**Finding a crystal with a set band gap among crystals of space group P1**

Among 11 crystals of space group P1, the aim was a band gap of 3.77 eV to within 0.10 eV. Each candidate was calculated in turn with PBEsol in VASP.

The mean atomic mass was already known for each candidate and is listed below.

| candidate | mean atomic mass (u) |
|---|---|
| In4Cu4Te3SeS4 | 81.5 |
| Sc4AlGa2BN8 | 29.3 |
| MgZnCd2Te2S2 | 79.2 |
| Zn2HgS3 | 71.3 |
| Ge2Sn2TeSeS2 | 81.7 |
| SiGeN2O | 28.9 |
| Y2Sc4AlGaN8 | 35.4 |
| Ba3GeSnB6O16 | 34.2 |
| AuPtGe2Sn6 | 125.0 |
| KNaLi6Pb2O8 | 35.9 |
| YScAl2N4 | 30.5 |

The choice was guided by earlier results for crystals of space group P1: a higher mean atomic mass mostly went with a smaller band gap.

The search began with Ba3GeSnB6O16, at 3.39 eV.

To bring the value up, we picked SiGeN2O, with a lower mean atomic mass of 28.9 u, and obtained 3.74 eV.

This was the crystal the search had been looking for, found after two runs.